**Searching among crystals of space group P4/nmm for a chosen formation energy**

We want to find, among 11 crystals of space group P4/nmm, one whose formation energy is -1.412 eV/atom to within 0.080 eV/atom. Each candidate is calculated in turn with LDA in SIESTA.

The following table gives the mean nearest-neighbour distance of the candidates, as found in earlier calculations.

| candidate | mean nearest-neighbour distance (Å) |
|---|---|
| Sb2PClO | 2.5592 |
| NaCuS | 2.5246 |
| LiInO2 | 1.9655 |
| InBi | 3.1031 |
| LiHO | 1.2994 |
| Sb2PIO | 2.5963 |
| NaLiTe | 2.8589 |
| CuMo | 2.5288 |
| AgMo | 2.6535 |
| Sb2PBrO | 2.5812 |
| GaSb | 2.9904 |

For crystals of space group P4/nmm, a larger mean nearest-neighbour distance mostly goes with a higher formation energy, as earlier results show. We use this to choose among the candidates.

Starting with InBi, we obtain -0.005 eV/atom. This is too high, so we turn to a crystal with a smaller mean nearest-neighbour distance: NaCuS, with 2.5246 Å. It gives -0.813 eV/atom. A linear estimate from the last two results suggests a mean nearest-neighbour distance near 2.0957 Å. The closest remaining candidate is LiInO2, at 1.9655 Å, which yields -1.917 eV/atom. Here the search comes to an end without success. According to the guiding rule and the values computed so far, the wanted crystal should have a mean nearest-neighbour distance from 1.9655 Å to 2.5246 Å, but no untried candidate lies in that range. The nearest result was that of LiInO2, -1.917 eV/atom.